Among 13 crystals that contain yttrium, a crystal is sought whose refractive index equals 2.34 to within 0.05. Candidates are calculated one after the other with PBEsol in VASP 6.6.1.

The band gap of each candidate is known from earlier calculations and is listed below.

```
candidate,band gap (eV)
YHf2InO7 (C2),3.43
YPS4 (I-4),1.41
YF3 (R-3c),7.33
YTaO4 (I4_1/a),4.30
YAlCO (P6_3mc),1.34
YAlP2 (P3m1),1.25
YAlAsP (R3m),1.34
YAgS2 (P3m1),1.95
YPO4 (I4_1/amd),5.96
YV2InO8 (I-4),1.99
YGaIn2O6 (P-6m2),1.41
YAlO3 (P3m1),2.85
KYO2 (R-3m),3.97
```

Among crystals that contain yttrium, a larger band gap has mostly gone with a lower refractive index in earlier results, and the search makes use of this.

1. The first crystal calculated is YAlCO, with the result 2.75.
2. This is too high, so a crystal with a larger band gap is taken next: YAlO3, whose band gap is 2.85 eV. It gives 2.02.
3. A straight line through the last two results puts the target at a band gap of about 2.19 eV. YV2InO8 comes nearest among those left, at 1.99 eV. It gives 2.35.

This identifies the crystal sought, after three runs.